Calculations with MS2 in GPAW 26.7.0 were run on one candidate at a time to find which of 10 crystals of three elements had a mean nearest-neighbour distance of 2.4282 Å, within 0.0200 Å.

For each candidate, the mean atomic mass was known beforehand:

```
candidate         structure  mean atomic mass (u)
TiGaAu         half-Heusler                 104.9
HfSnO3     cubic perovskite                  69.0
SnPbO3     cubic perovskite                  74.8
GaInP2                  R3m                  61.6
BeSiAs2               I-42d                  46.7
Al3GaP4               P-43m                  34.3
Ga2SbAs               P-4m2                  84.0
GaInSb2               P-4m2                 107.0
ScAuSi         half-Heusler                  90.0
MgCdSe2                P3m1                  73.7
```

Candidates were picked using a trend seen in earlier results for crystals of three elements, where those with a higher mean atomic mass mostly showed a larger mean nearest-neighbour distance.

The search began with MgCdSe2, whose mean nearest-neighbour distance came out as 2.5947 Å. The result was above the target, so the next candidate had a lower mean atomic mass. This was BeSiAs2 (46.7 u), which gave 2.2801 Å. A straight line through the last two results put the target at a mean atomic mass of about 59.4 u. Of the remaining candidates, GaInP2 came nearest, with 61.6 u, and it gave 2.4214 Å. This crystal was accepted as the one sought, which ended the search.